For 9 crystals that contain gallium, the task is to find one whose band gap equals 0.318 eV within 0.020 eV, by calculating the band gap of single candidates in VASP with r2SCAN+D4. Prior to these calculations, the structures had been relaxed using r2SCAN.

For guidance, the mean atomic mass of every candidate, known in advance, is tabulated below.

\begin{tabular}{lr}
\hline
candidate & mean atomic mass (u) \\
\hline
GaB2Sb3 (P3m1) & 76.1 \\
Ga2SbAs (R3m) & 84.0 \\
GaInSb2 (R3m) & 107.0 \\
AlGaCu2O4 (Imm2) & 36.0 \\
Al4GaB3Sb8 (Cm) & 74.0 \\
Ga4Sb3As (P3m1) & 89.9 \\
Ga3Sb2As (I-4m2) & 87.9 \\
Ga2In3As5 (C2) & 85.9 \\
GaB2As3 (P3m1) & 52.7 \\
\hline
\end{tabular}

Earlier results for crystals that contain gallium show that those with a higher mean atomic mass mostly have a smaller band gap. This is used to guide the choice of candidates.

The search begins with GaInSb2, giving 0.000 eV. To bring the value up, the next pick had a lower mean atomic mass. It was Ga4Sb3As, whose mean atomic mass was 89.9 u, and the result was 0.000 eV. Being below the target, the result points to a lower mean atomic mass. For Al4GaB3Sb8 (mean atomic mass 74.0 u), the calculation gave 0.000 eV. As the last result is too low, GaB2As3, with a lower mean atomic mass (52.7 u), was calculated next and gave 0.420 eV. The range from 52.7 u to 74.0 u is indicated for the mean atomic mass of the wanted crystal by the results so far and by the rule used to guide the search. No untried candidate is found in that range, so the search is closed without a result. The closest value obtained was that of GaB2As3, 0.420 eV.